A mean nearest-neighbour distance of 2.160 Å, to within 0.020 Å, is wanted from among 9 crystals that contain carbon. The mean nearest-neighbour distance is worked out in UPET with PET-OMat-S, one crystal at a time.

Each candidate's mean atomic mass is known beforehand. The values are as follows.

```
candidate           mean atomic mass (u)
HfNb2CN2 (Imm2)                     67.4
MoGeC2 (P3m1)                       48.2
Ga3Ni9C (P4/mmm)                    57.6
Si2GeC (P1)                         35.2
NbCrCN (P4/mmm)                     42.7
CdRe6GeC2 (P4/mmm)                 132.6
W4MoAs4C (P3m1)                    114.3
Zr4Al2CN (P-31m)                    55.6
Si6Ge2SnC3 (Cm)                     39.0
```

In earlier results for crystals that contain carbon, the mean nearest-neighbour distance was mostly larger where the mean atomic mass was higher. This rule, limited to crystals that contain carbon, informs the selection.

Zr4Al2CN is calculated first and gives 2.463 Å. Since the value is too high, Si2GeC is chosen for its lower mean atomic mass of 35.2 u. Its result is 2.035 Å. Linear estimate from the last two results: a mean atomic mass of about 41.2 u. The closest remaining candidate is NbCrCN, at 42.7 u. It gives 2.148 Å. That result meets the target of 2.160 Å, and the search stops after three runs.